This section describes a search over 9 crystals that contain tungsten. The target is a density of 11.24 g/cm³, with a tolerance of 0.40 g/cm³, and each density is computed with rSCAN in GPAW, one candidate at a time. For every candidate we already know the mean atomic mass, as listed below.

| candidate | mean atomic mass (u) |
|---|---|
| TaW (CsCl type) | 182 |
| WS3 (ReO3 type) | 70 |
| TaW2Mo (Heusler) | 161 |
| Cu2W (P6/mmm) | 104 |
| TiNbW2O8 (Pmmm) | 53 |
| RuWMo2 (Heusler) | 119 |
| TaNbW2 (Heusler) | 160 |
| IrWMoO9 (P4mm) | 51 |
| Al2WMo (C2/m) | 83 |

For crystals that contain tungsten, earlier calculations show that the density is mostly higher where the mean atomic mass is higher. We made use of this trend when choosing candidates. For TaW2Mo, the first candidate, the calculated density is 16.48 g/cm³. To bring the value down, we take Cu2W, which has a lower mean atomic mass (104 u). This gives 13.35 g/cm³. A linear estimate from the last two results gives a mean atomic mass of about 66 u. The closest remaining candidate is WS3, at 70 u. It gives 4.59 g/cm³. The next candidate is chosen with a straight line through the last two results, which meets the target at a mean atomic mass of about 96 u. This is closest to Al2WMo (83 u), which gives 9.15 g/cm³. The search is stopped at this point. Taken together, the results and the search rule place the mean atomic mass of the wanted crystal between 83 u and 104 u, with 11.24 g/cm³ as the aim. No untried candidate has a mean atomic mass inside that interval. The nearest value we obtained was 9.15 g/cm³, for Al2WMo.